Calculations with r2SCAN in GPAW are used to find at which biaxial strain in its plane the mean nearest-neighbour distance of HfS2 (single layer) comes to 2.5346 Å, within 0.0020 Å. Runs could be performed at -1.5, 0, +1.5 and +3 % and at no other settings.

At +1.5 %, the first run yields 2.5598 Å.

The value so far was too high. Since stretching a crystal usually moves its atoms apart, the next run moved to −1.5 %, which gave 2.5353 Å. Since this is within the tolerance of the target value, the search was complete after two runs.